**Worked exercise: setting the volume per atom of AlGaO3 (Cm) through the strain along [001] under uniaxial stress**

We wanted to find the strain along [001] under uniaxial stress at which the volume per atom of AlGaO3 (Cm) came to 10.37 Å³, within 0.01 Å³, and answered this with MACE-MPA-0 calculations in MACE. Calculations were limited to the settings -1.5, 0, +1.5 and +3 %.

We began at 0 % and obtained 10.29 Å³.

Given a value that was too low, and given that stretching a crystal usually gives it more volume, the search moved to +1.5 %. The calculation returned 10.35 Å³.

The last step went the right way but not far enough, so the next run was made further on, at +3 %. It gave 10.40 Å³.

The settings +1.5 % and +3 % were neighbours, and the target of 10.37 Å³ lay between their results. Neither result fell within the tolerance, so the search ended without a match. The closer of the two was +1.5 %, with 10.35 Å³. A straight line between the two results reached the target at about +2.1 %.